The question is which pressure gives TiNbPb2O6 (P4/mmm) a lattice parameter c of 7.938 Å, to within 0.007 Å. I answered it with PET-OMAD-S calculations in UPET. Runs are only available at 0, 2.5, 5 and 10 GPa.

A first run at 10 GPa gives 7.824 Å.
Since pressure usually shortens the lattice parameters and the value so far is too low, 5 GPa is the next setting to try. It gives 7.887 Å.
A straight line through the last two runs reaches the target at about 1.0 GPa. The nearest available setting is 0 GPa, which gives 7.958 Å.
Drawing a straight line through the last two results gives about 1.4 GPa. At 2.5 GPa, the closest setting, the result is 7.922 Å.
There is no setting that hits 7.938 Å. It falls between the results of the adjacent settings 0 GPa and 2.5 GPa, both outside the tolerance. Closest: 2.5 GPa, with 7.922 Å. By linear interpolation the target corresponds to about 1.4 GPa.